**Finding the biaxial strain in the (010) plane that gives TaReMo2S8 (Pmm2) a target density**

Runs with rev-vdW-DF2 in VASP are used to find the biaxial strain in the (010) plane at which the density of TaReMo2S8 (Pmm2) equals 6.297 g/cm³ within 0.007 g/cm³. Calculations are available only at the following settings: -1.5, -1, -0.5 and 0 %.

We start at 0 % and obtain 6.251 g/cm³.

The value so far is too low. Since stretching a crystal usually lowers its density, the next run moves to −0.5 %, which gives 6.301 g/cm³. This lies within the tolerance of the target, so the search ends after two runs.